Finding the share of Fe replaced by Ru that gives Fe6PdPt (P4/mmm) a target lattice parameter c

Here we search for the share of Fe replaced by Ru that brings the lattice parameter c of Fe6PdPt (P4/mmm) to 7.354 Å within 0.008 Å, using PBEsol in VASP 6.6.1. We can only run the calculation at the following settings: 0, 4.17, 8.33 and 16.67 %.

The starting run at 8.33 % comes out at 7.264 Å.

The result falls short of the target. To see which way to go, we make a second run at 4.17 %, giving 7.293 Å.

That step helped but did not reach the target, so we continue to 0 % and get 7.353 Å.

Since this lies within the tolerance, we stop here.